### Matching a wanted band gap in AlN (zinc blende) by changing the thickness of a film with (110) faces

The task is to find the thickness of a film with (110) faces at which AlN (zinc blende) has a band gap of 3.106 eV, within 0.030 eV. I use r2SCAN+rVV10 calculations in the unnamed plane-wave code for it. Keep in mind that the setup allows 4.6, 9.3, 13.9 and 18.6 Å and nothing else.

The first run, at 13.9 Å, gives 3.182 eV. Too high so far, and one point does not show which way to move. A second run at 9.3 Å gives 3.101 eV. It falls within the tolerance, which ends the search after two runs.